# Finding a crystal with a chosen band gap among crystals that contain yttrium

Out of 10 crystals that contain yttrium, the goal is one with a band gap of 1.369 eV, within 0.200 eV. Candidates are calculated one after another with PBEsol in FLEUR MaX-R8.1. Before these calculations, the structures had been relaxed with a different method, r2SCAN.

The mean atomic mass of each candidate, known in advance, is listed here.

\begin{tabular}{lrr}
\hline
candidate & structure & mean atomic mass (u) \\
\hline
Ba2YTaO6 & Fm-3m & 64.05 \\
La3YO & Pm-3m & 104.33 \\
YMg2SbC & P4/mmm & 54.26 \\
YZrN2 & R-3m & 52.04 \\
YScInN3 & Imm2 & 48.45 \\
Y2O3 & Ia-3 & 45.16 \\
Y3Sc2InN6 & P-3m1 & 46.29 \\
Y2Al3InN6 & C2/m & 38.13 \\
Y2O3 & R-3c & 45.16 \\
YGaAs2 & P-4m2 & 77.12 \\
\hline
\end{tabular}

Earlier results for crystals that contain yttrium show that those with a higher mean atomic mass mostly have a smaller band gap. That is a useful guide when choosing the next candidate.

First up is YScInN3, with a band gap of 1.137 eV.

We are below the target, so I chose Y3Sc2InN6, which has a lower mean atomic mass (46.29 u). The calculation gives 0.440 eV.

That goes against the rule of thumb: Y3Sc2InN6 is further from the target, so the mean atomic mass alone doesn't decide it. To bring the value up, the next candidate needs a lower mean atomic mass. That is Y2Al3InN6, with 38.13 u, which gives 1.366 eV.

So this crystal is the one, found after three runs.